PBEsol calculations in SIESTA 5.4.2 are used to find the strain along [110] under uniaxial stress at which BaSrTi2O6 (P4/mmm) has a band gap of 1.74 eV, to within 0.01 eV. Only the settings -2.4, -1.6, -0.8 and 0 % are open for runs.

Starting at 0 %, the result is 1.76 eV.

First run at an extreme setting: the value is too high. All remaining settings lie on one side of it. Next is −0.8 %, with a result of 1.74 eV.

That lies close enough to the target of 1.74 eV, and the search stops here after two runs.